Which of the crystals of space group P3m1 that contain sulfur has the wanted effective hole mass

Question: which of 9 crystals of space group P3m1 that contain sulfur has an effective hole mass of 0.39 mₑ, within 0.03 mₑ? The effective hole mass is calculated with r2SCAN in VASP, one candidate at a time. All calculations use structures relaxed earlier with r2SCAN+D3(BJ).

The band gap of each candidate is known from earlier calculations and listed below.

```
candidate   band gap (eV)
Mo4TeSe4S3            0.4
ZrSeS                 0.9
ZrSn2SeS5             1.0
GaIn3Te2S2            0.9
Hf2Se3S               0.8
TiSn2SeS5             0.4
PtSnS4                1.2
HfSn2SeS5             1.1
ZrTiSe2S2             0.3
```

For crystals of space group P3m1 that contain sulfur, a larger band gap has mostly gone with a larger effective hole mass in earlier results, and the choice follows this. The search starts with Hf2Se3S, which gives 0.28 mₑ. Since the value is too low, the next candidate has a larger band gap: ZrSeS, with 0.9 eV. Result: 0.40 mₑ. With this result the target 0.39 mₑ is met, and this crystal is the answer.